Using PET-OMAD-S in UPET 0.3.1, we calculate the surface energy of 11 films with (010) faces that contain molybdenum one by one until we find a value within 0.1 J/m² of 3.4 J/m². Earlier calculations give the following values of mean nearest-neighbour distance for the candidates:

```
candidate       crystal structure    film  mean nearest-neighbour distance (Å)
WMoSi2Ge2(010)               Cmmm  16.2 Å                               2.5881
TaW2Mo(010)                  Cmm2   6.8 Å                               2.7005
HfMoAs2(010)                 Imm2   5.3 Å                               2.5378
TiMo2S4(010)                 C2/m   4.7 Å                               2.3415
NbWMo(010)                   Fmm2  11.2 Å                               2.7002
W4Mo(010)                    Fmmm   9.0 Å                               2.6586
HfMoAs4(010)                   Cm   8.4 Å                               2.5686
TaWMo3(010)                    Cm   4.5 Å                               2.5402
VMo3(010)                    Cmmm   8.8 Å                               2.5987
AlMo(010)                    Cmmm   8.7 Å                               2.6064
Ta2WMo2(010)                 Fmmm   4.6 Å                               2.6132
```

We rely on a trend seen earlier for films with (010) faces that contain molybdenum: where the mean nearest-neighbour distance is larger, the surface energy is mostly higher as well. This helps decide which candidate comes next.

1. First up is VMo3(010), with a calculated surface energy of 2.9 J/m².
2. To bring the value up toward the target, we try a larger mean nearest-neighbour distance. W4Mo(010), at 2.6586 Å, gives 3.4 J/m².

That meets the requirement, and this crystal is the one the search was after. The search took two runs.